Search among crystals that contain magnesium for a given band gap

This search covers 16 crystals that contain magnesium, and the aim is a band gap of 3.16 eV within 0.10 eV. Candidates are calculated one by one with r2SCAN in VASP 6.6.1. Before these calculations, all structures were relaxed with PBEsol.

Already known for all candidates, the mean atomic mass is listed below.

| candidate | structure | mean atomic mass (u) |
|---|---|---|
| MgAgAuSn | F-43m | 112.0 |
| LuMgScGe2 | Cmmm | 77.9 |
| MgCdS2 | P4/mmm | 50.2 |
| MgZn2CdO4 | Amm2 | 41.4 |
| MgIn2GeN4 | I-4 | 47.8 |
| Mg2Sn3O5 | Imm2 | 48.5 |
| MgBr2 | P6_3/mmc | 61.4 |
| Mg2Sb | I4/mmm | 56.8 |
| BaLi2MgP2O8 | P-3 | 26.1 |
| Mg3ZnTe4 | Cm | 81.1 |
| MgCuAg | Imma | 65.2 |
| MgCd2S3 | I-4m2 | 57.6 |
| Mg3NCl3 | Pm-3m | 27.6 |
| LaMgTl | P-62m | 122.5 |
| BaYMg4 | P-6m2 | 53.9 |
| Mg4GeSnSe4O4 | Cm | 47.7 |

In earlier results for crystals that contain magnesium, the band gap is mostly smaller where the mean atomic mass is higher. This is used to choose the next candidate.

1. The first candidate is MgCuAg, with a band gap of 0.00 eV.
2. With the result too low, BaLi2MgP2O8 is chosen for its lower mean atomic mass of 26.1 u. It yields 6.78 eV.
3. Linear estimation from the last two results suggests a mean atomic mass of about 47.0 u. With 47.7 u, Mg4GeSnSe4O4 is the nearest candidate left. It yields 0.88 eV.
4. According to a straight line through the last two points, a mean atomic mass of about 39.4 u should meet the target. The closest remaining choice, MgZn2CdO4 at 41.4 u, gives 1.14 eV.
5. Since the result is below the target, the next candidate has a lower mean atomic mass. The choice is Mg3NCl3 (27.6 u), which gives 3.16 eV.

This crystal is the one the search was looking for, found after five runs.